Finding the strain along [001] under uniaxial stress that gives HfSiO4 (I4_1/amd) the transverse strain we want

Suppose we want the transverse strain of HfSiO4 (I4_1/amd) to be 0.23 %, give or take 0.03 %. What strain along [001] under uniaxial stress is needed? Calculations with PBEsol, using GPAW, will tell us. Each calculation has to use one of the settings listed here: -1, -0.5, +0.5 and +1 %.

We begin at +0.5 %, which gives -0.15 %. So far the value is too low. Since a crystal that is stretched in one direction usually shrinks across it, the next setting to try is -1 %, which gives 0.30 %. The results at -1 % and +0.5 % lie on either side of the target, so we choose -0.5 %, between them, and get 0.15 %. No setting meets the tolerance. The target of 0.23 % falls between the results for -1 % and -0.5 %, which are next to each other in the list of settings. Of these, -1 % comes closest, giving 0.30 %. Drawing a straight line between the two results suggests the target would be reached at roughly -0.77 %.